For SiSn2Pb (Pmm2), the question is which biaxial strain in the (001) plane gives a density of 5.90 g/cm³ within 0.01 g/cm³. Each run is a PBE calculation in GPAW. Calculations are available only at -1.5, -0.75, 0, +0.75 and +1.5 %.

A first calculation at 0 % yields 5.85 g/cm³. The current result is too low, and stretching a crystal usually lowers its density. The search therefore moves to −1.5 %. This gives 5.94 g/cm³. Drawing a straight line through the last two runs puts the target near −0.83 %. The closest available setting is −0.75 %, which gives 5.90 g/cm³. This value is close enough to 5.90 g/cm³, so no further runs are needed. Total: three runs.